The question is which strain along [001] under uniaxial stress gives HfPtSi (half-Heusler) a minimum direct gap of 2.06 eV, within 0.01 eV. It was answered by calculations with PBE in GPAW. Calculations are available only at the following settings: 0, +1, +2 and +3 %.

The search begins at 0 %, which gives 2.12 eV.

The first run sat at one end of the available settings and its value came out too high. That leaves only the settings on one side, so the next run uses +2 %, which gives 2.06 eV.

At +2 % the result is 2.06 eV, close enough to 2.06 eV. The search took two runs.